The aim here is to find the pressure that gives YAlInN3 (I4mm) a minimum direct gap of 1.009 eV within 0.006 eV. All calculations were done with PBE in Quantum ESPRESSO 7.5. All calculations used structures that had previously been relaxed with PBEsol. Only 0, 2.5, 5, 7.5 and 10 GPa can be used as settings.

I started at 0 GPa, which gives 1.097 eV. First run: an extreme setting, and the value is too high. There is nothing further out in that direction, so the search moves the other way. 2.5 GPa gives 1.082 eV. Since the last step did not go far enough, I moved on to 7.5 GPa and obtained 1.026 eV. A linear estimate from the last two points gives about 9.0 GPa, so I chose the nearest available setting, 10 GPa. This yields 0.998 eV. The neighbouring settings 7.5 GPa and 10 GPa give results on either side of the target of 1.009 eV, and no setting between them is available. Neither result lies within the tolerance. The closest is 10 GPa, with 0.998 eV, and a straight line through both results meets the target near 9.0 GPa.